We ask at which pressure the mean nearest-neighbour distance of V (bcc) reaches 2.5484 Å within 0.0020 Å, and answer this with PBEsol calculations in SIESTA. We compute this quantity only at 0, 2.5, 5, 7.5 and 10 GPa.

Starting at 0 GPa, we obtain a value of 2.5690 Å.
With the current value too high, we turn to 2.5 GPa, because pressure usually brings the atoms closer together. This run yields 2.5583 Å.
The straight line through the two most recent points crosses the target at roughly 4.8 GPa. Running at 5 GPa, as close as the settings allow, gives 2.5487 Å.
This run satisfies the tolerance and completes the search.